### Tuning the band gap of CdZnS2 (P-4m2) through the strain along [100] under uniaxial stress

The task was to set the strain along [100] under uniaxial stress so that CdZnS2 (P-4m2) had a band gap of 2.16 eV, within 0.01 eV. Calculations with G0W0@PBE in VASP answered it. A prior relaxation with PBE supplied the crystal structures. Runs were possible only at -4.5, -3, -1.5 and 0 %.

The first run was at 0 %. It gave 2.20 eV. The first run sat at the edge of the available settings, and its value came out too high. That left one side to search. -3 % came next and gave 2.11 eV. A linear estimate put the target at about -1.3 %. The next run used -1.5 %, the nearest setting. Result: 2.16 eV. That fell within the tolerance. No further run was needed.